At which pressure does the lattice parameter a of YInN2 (R-3m) reach 3.3810 Å, within 0.0010 Å? Calculations with PBEsol in VASP are used to find it. Only the settings 0, 1.5, 3 and 4.5 GPa are available for runs.

Run 1, at 0 GPa: 3.4073 Å. The current value is too high. Since pressure usually shortens the lattice parameters, the next run uses 1.5 GPa, which gives 3.3983 Å.

The last two results, joined by a straight line, reach the target at about 4.4 GPa. At 4.5 GPa, the nearest available setting, the result is 3.3812 Å. This matches the target within tolerance. Three runs in total.